The task is to find the share of W replaced by Se at which WO3 (R-3c) has a volume per atom of 10.5 Å³, within 0.1 Å³. For this, calculations are made with PBEsol in VASP 6.6.1. Runs are restricted to a fixed set of settings, namely 0, 25, 50, 75 and 100 %.

A value of 10.9 Å³ is found in the first run, which is made at 50 %. Since the value is too high and the right direction is not yet known, a second run is made at 25 %. This gives 12.0 Å³. The value has moved away from the target. The setting is therefore changed in the other direction, to 75 %, where 10.3 Å³ is obtained. The target of 10.5 Å³ lies between the results for the neighbouring settings 50 % and 75 %, but neither result is within the tolerance. No setting meets the target. The closest is 75 %, with 10.3 Å³. A straight line between the two results reaches the target at about 67 %.